### Choosing the biaxial strain in the (0001) plane that gives WSeS (P6_3mc) a wanted effective hole mass

At which biaxial strain in the (0001) plane does the effective hole mass of WSeS (P6_3mc) come to 0.812 mₑ, within 0.009 mₑ? This is answered with calculations in the unnamed plane-wave code, using PBE+D3(BJ). Calculations are available only at -2, -1, 0, +1 and +2 %.

The search starts at 0 %. The result is 0.712 mₑ. This value is too low. One run does not show which way to go. A second run is therefore made at +1 %. It gives 0.672 mₑ.

A straight line through the two latest runs suggests about −2.5 %. The run is made at −2 %, the closest available setting. It gives 0.817 mₑ. The result falls inside the tolerance. The search is complete.